At what share of Be replaced by Zn is the band gap of BeS (zinc blende) equal to 3.247 eV, within 0.040 eV? We settle this with PBE calculations in GPAW. In this set of calculations, runs are possible at 0, 25, 50, 75 and 100 % and nowhere in between.

At 25 %, the first result is 3.358 eV. The value is too high, and one run alone does not show the direction, so we add a run at 75 %. Result: 2.669 eV. The target now lies between the results at 25 % and 75 %, so we try 50 %, which lies in between. It gives 3.250 eV. That meets the target, so we stop after three runs. An interpolation between the runs puts the exact 3.247 eV at about 50.1 %.